A wanted elastic constant C44 for CaF2 (fluorite): finding the right pressure

The task is to find the pressure at which CaF2 (fluorite) has an elastic constant C44 of 43.13 GPa, within 0.80 GPa. For this, calculations are made with PBEsol in VASP 6.6.1. The choice of settings is limited, since a run can be set up only at 0, 4, 8 and 16 GPa.

The first run is made at 16 GPa, and a value of 44.49 GPa is obtained. The search was started at an extreme setting, and the result came out too high. Only one direction is left open. With 4 GPa, the next run yields 37.52 GPa. The target lies between the results at 4 GPa and 16 GPa, so the next run is made at 8 GPa, between the two. It gives 40.63 GPa. Settings 8 GPa and 16 GPa are neighbours, and their results enclose the target, 43.13 GPa. Neither of them is close enough, so the search ends without a match. The best result, 44.49 GPa, is given by 16 GPa. By linear interpolation, the target would be reached at about 13.2 GPa.